Search among crystals of space group I4/mmm for a given density

I want to find which of the 14 crystals of space group I4/mmm reaches a density of 3.57 g/cm³, within 0.30 g/cm³. To answer this I calculate one candidate at a time with PBE in the unnamed plane-wave code. The mean atomic mass is already known for every candidate and is listed below.

\begin{tabular}{lr}
\hline
candidate & mean atomic mass (u) \\
\hline
H & 1 \\
Ga3Se & 72 \\
Sc3Hf & 78 \\
NaAu2Pb2 & 166 \\
RhH2 & 35 \\
Y3F2 & 61 \\
MoSi2 & 51 \\
TiC2 & 24 \\
Cr & 52 \\
LiB4O2 & 12 \\
Na2C & 19 \\
Zr2H3 & 37 \\
Sb2Se5 & 91 \\
NaB12 & 12 \\
\hline
\end{tabular}

For crystals of space group I4/mmm, earlier results link a higher mean atomic mass to a higher density in most cases. That guided which candidate I took. The first calculation, for Cr, gives a density of 7.30 g/cm³. Above the target, so next comes H, whose mean atomic mass is lower at 1 u. It gives 0.10 g/cm³. The straight line through the last two results meets the target near a mean atomic mass of 26 u, so I ran TiC2, whose mean atomic mass of 24 u is the closest left. It gives 4.13 g/cm³. A straight line through the last two results puts the target at a mean atomic mass of about 21 u. Of the remaining candidates, Na2C comes nearest (19 u), and it gives 1.64 g/cm³. After four runs, I have no candidate to propose. The results and the rule I followed point to a mean atomic mass between 19 u and 24 u for the wanted crystal, yet every untried candidate lies outside that range. Of the crystals computed, TiC2 came closest, with 4.13 g/cm³.